### Elastic constant C33 among crystals of space group P-4m2 that contain sulfur

Among 12 crystals of space group P-4m2 that contain sulfur, which one has an elastic constant C33 of 89.7 GPa, within 1.0 GPa? Calculations with PET-OMAD-S in UPET 0.3.1 check one candidate at a time.

Each candidate has a known volume per atom from earlier calculations. See the table.

```
candidate	volume per atom (Å³)
Zn2SeS	20.7
Cd4Se3S	27.3
Pt2PbTeS2	23.9
CdHgS2	25.0
ZnCd2HgS4	23.4
Zn4Se3S	21.5
CdZnS2	21.8
Zn6Te4SeS	25.5
Cd2TeS	29.2
CsKMgS2	29.6
Zn2TeS	23.4
Mg2SeS	24.3
```

For crystals of space group P-4m2 that contain sulfur, those with a larger volume per atom mostly have a lower elastic constant C33. This guides the choice.

The first candidate is Cd4Se3S. Its elastic constant C33 comes out as 64.6 GPa.

That is too low. So a crystal with a smaller volume per atom is next: CdZnS2, with 21.8 Å³. It gives 89.9 GPa.

This crystal matches the target. The search ends.